**The strain along [010] under uniaxial stress at which Ta2O5 (C2/m) attains a specified minimum direct gap**

At which strain along [010] under uniaxial stress does the minimum direct gap of Ta2O5 (C2/m) reach 5.190 eV, within 0.006 eV? This is determined here through HSE06@PBE calculations in GPAW. The crystal structures had been relaxed beforehand with PBEsol. The admissible settings are limited to -1.6, -0.8, 0, +0.8 and +1.6 %.

Starting at +0.8 %, the value obtained is 5.105 eV. The value falls short of the target, and one run alone does not indicate the direction of change. A second run at 0 % yields 5.137 eV. From the last two runs, a linear estimate puts the target at approximately -1.33 %. The nearest setting that can be used is -1.6 %, which gives 5.191 eV. This meets the target within the tolerance. The search concludes after three runs.

The complete record of runs, in the order in which they were made, is as follows.

| strain (%) | minimum direct gap (eV) |
|---|---|
| 0.8 | 5.105 |
| 0 | 5.137 |
| -1.6 | 5.191 |